Worked exercise: screening crystals that contain silicon for a given shear modulus

The exercise asked which of 12 crystals that contain silicon had a shear modulus of 31.46 GPa, within 3.00 GPa. The shear modulus was calculated with PBEsol in VASP, one candidate at a time.

From earlier calculations, the volume per atom was available for all candidates, as shown here.

| candidate | structure | volume per atom (Å³) |
|---|---|---|
| HfSiO4 | F-43m | 22.975 |
| W2Si3Ge | Amm2 | 13.760 |
| Cd2Si2SbAs3 | C2 | 25.191 |
| Si2C | I-4m2 | 12.868 |
| HfTiSi | P-62m | 16.749 |
| Si5Ge | I-4m2 | 20.449 |
| ScHfCo4Si4 | Cmmm | 13.095 |
| ZrHfTiSiO8 | P2 | 11.883 |
| Ag2HgSiTe4 | I-42m | 30.603 |
| Hf2Si | I4/mcm | 18.143 |
| LiLaSi | P6_3/mmc | 22.387 |
| CdSiSbAs | I2_12_12_1 | 26.718 |

The choice was guided by earlier results for crystals that contain silicon: among them, a larger volume per atom mostly came with a lower shear modulus.

1. The search started with Si2C. Its shear modulus was 71.90 GPa.
2. The last value exceeded the target, so HfTiSi, with its larger volume per atom of 16.749 Å³, was calculated next, giving 94.43 GPa.
3. The calculation for HfTiSi moved the result away from the target. The rule of thumb had not held here, so volume per atom could not be the whole story, and we went on. Since the last result was too high, a candidate with a larger volume per atom was taken. For Cd2Si2SbAs3 (25.191 Å³), 29.46 GPa was obtained.

The result was within the tolerance of the target, which identified this crystal as the one sought.